We want a crystal with a bulk modulus of 77 GPa, give or take 3 GPa, from a set of 10 crystals that contain fluorine. Each candidate gets its own BLYP calculation in SIESTA.

Earlier calculations give the mean nearest-neighbour distance for each candidate:

| candidate | structure | mean nearest-neighbour distance (Å) |
|---|---|---|
| CsRbGeF6 | F-43m | 2.172 |
| Cs2IF | P4/mbm | 3.177 |
| ScF3 | ReO3 type | 2.041 |
| MgF2 | fluorite | 2.185 |
| CaF2 | fluorite | 2.411 |
| Cs4HI2F | Cmmm | 3.234 |
| CsRbSiF6 | F-43m | 2.067 |
| InF3 | ReO3 type | 2.111 |
| YF3 | ReO3 type | 2.202 |
| SrF2 | fluorite | 2.563 |

For crystals that contain fluorine, the mean nearest-neighbour distance and the bulk modulus have mostly moved in opposite directions in earlier results. So we pick candidates with that in mind. The search opens with Cs2IF, whose bulk modulus is 12 GPa. Since the result is too low, we turn to CaF2, which has a smaller mean nearest-neighbour distance (2.411 Å). It gives 73 GPa. The value falls short, so we pick YF3, with a smaller mean nearest-neighbour distance of 2.202 Å. Its result is 78 GPa. This crystal meets the target, and we stop.